Longitudinal speed of sound of BAs (zinc blende) as a function of pressure

At which pressure does the longitudinal speed of sound of BAs (zinc blende) reach 8.03 km/s, within 0.03 km/s? We answer this with calculations using PBEsol in Quantum ESPRESSO 7.5. Only the following settings can be used in a run: 0, 4, 8, 12 and 16 GPa.

The first run, at 0 GPa, gives 7.71 km/s. The result of the first run, made at the edge of the range of settings, was below the target. This leaves settings on one side only. Of these, 8 GPa is run next, with the result 8.03 km/s. No further runs are needed, because this value is within the tolerance. In total, the search took two runs.